Exercise: finding a target electronic permittivity among crystals that contain aluminium

The task is to find, among 11 crystals that contain aluminium, one with an electronic permittivity of 6.7 within 0.1. Candidates are calculated one after another using PBEsol in VASP.

The table below lists the band gap of every candidate, taken from earlier calculations.

| candidate | structure | band gap (eV) |
|---|---|---|
| ScAlCu2O4 | P2/m | 2.0 |
| LaAlO3 | Imma | 3.7 |
| AlHO2 | Pnma | 5.9 |
| Li2AlGaTe4 | I-4 | 1.7 |
| CsAlS2 | Fd-3m | 1.9 |
| Ga3AlN4 | P-43m | 2.3 |
| Al2O3 | Cmcm | 4.5 |
| Sc2AlInN4 | P-4m2 | 1.7 |
| AlGaAg2S4 | I-4 | 1.4 |
| YAlN2 | P-4m2 | 0.8 |
| YScAlInO6 | R3 | 3.4 |

Earlier results for crystals that contain aluminium show that those with a larger band gap mostly have a lower electronic permittivity, and we use this to guide the choice.

Our first candidate, Ga3AlN4, gives 5.5. Too low. A smaller band gap should help, so AlGaAg2S4 is next, with a band gap of 1.4 eV. It gives 6.7. The target of 6.7 is met within the tolerance, so this is the crystal we wanted.